Finding the strain along [010] under uniaxial stress at which GeSn (Imm2) has the desired volume per atom

Calculations with GFN1-xTB, run in tblite, are used to find the strain along [010] under uniaxial stress that gives GeSn (Imm2) a volume per atom of 28.275 Å³ within 0.020 Å³. Runs may be made at -2, -1, 0, +1 and +2 %. No other settings are possible.

The first run, at 0 %, gives 28.344 Å³. It is known that stretching a crystal usually gives it more volume. With the current value too high, this points to -2 % as the next setting, which gives 28.175 Å³.

A linear estimate through the two latest runs gives about -0.8 %. The run at the nearest setting, -1 %, yields 28.266 Å³. This agrees with the target of 28.275 Å³ within the tolerance. The search stops.